Locating the biaxial strain in the (100) plane at which SiSn (Pmma) attains a given mean nearest-neighbour distance

The aim was to find the biaxial strain in the (100) plane for which SiSn (Pmma) has a mean nearest-neighbour distance of 2.514 Å, to a tolerance of 0.002 Å. Calculations were carried out with vdW-DF-C09 in SIESTA 5.4.2. Runs are available at -3.6, -2.4, -1.2 and 0 % and at no other settings.

The first run was performed at −3.6 % and gave 2.499 Å.

The next setting, −2.4 %, was selected on physical grounds: the value so far was too low, and stretching a crystal usually moves its atoms apart. This run gave 2.508 Å.

The last two results, joined by a straight line, point to about −1.6 %. A calculation at the nearest available setting, −1.2 %, gave 2.518 Å.

No setting met the tolerance. The target of 2.514 Å lies between the results for −2.4 % and −1.2 %, which are neighbouring settings, but neither result is close enough. The nearer of the two is −1.2 %, with 2.518 Å, and linear interpolation between them places the target at about −1.7 %.